We seek, among 8 crystals of space group R3c, a crystal with an elastic constant C12 of 189.79 GPa. A deviation of 5.00 GPa is accepted. Each candidate is calculated separately with PBEsol, using GPAW. Each candidate's mean nearest-neighbour distance is available from earlier calculations. These values appear in the table that follows.

```json
[
  {"candidate": "AlGaS3", "mean nearest-neighbour distance (Å)": 2.3842},
  {"candidate": "AlInO3", "mean nearest-neighbour distance (Å)": 1.9384},
  {"candidate": "AlInSe3", "mean nearest-neighbour distance (Å)": 2.5598},
  {"candidate": "ScAlO3", "mean nearest-neighbour distance (Å)": 1.9172},
  {"candidate": "AlInS3", "mean nearest-neighbour distance (Å)": 2.4210},
  {"candidate": "AlGaSe3", "mean nearest-neighbour distance (Å)": 2.5254},
  {"candidate": "CdSnO3", "mean nearest-neighbour distance (Å)": 2.0809},
  {"candidate": "ZnSiO3", "mean nearest-neighbour distance (Å)": 1.8256}
]
```

Among crystals of space group R3c, a larger mean nearest-neighbour distance mostly goes with a lower elastic constant C12. We use this to guide the search. A first calculation, for AlInO3, gives an elastic constant C12 of 158.34 GPa. The value is too low. A smaller mean nearest-neighbour distance is called for, so ZnSiO3 comes next (1.8256 Å). The result is 191.10 GPa. This is the crystal we were looking for.